At which share of Se replaced by S does the density of Zn2Hg4Te3Se3 (Pm) reach 7.38 g/cm³, within 0.01 g/cm³? We answered this with calculations using Stillinger-Weber in LAMMPS 22 Jul 2025. The available runs are restricted to 0, 33.3, 66.7 and 100 %, and intermediate settings were not computed.

Starting at 66.7 %, we obtain 7.29 g/cm³. The value is below the target, but a single run gives no direction, so we tried 100 % next and obtained 7.20 g/cm³. By a linear estimate from the last two results the target lies near 33 %, so the next run was at 33.3 %, the closest available, giving 7.37 g/cm³. That settles it: 33.3 % gives 7.37 g/cm³, which meets the target.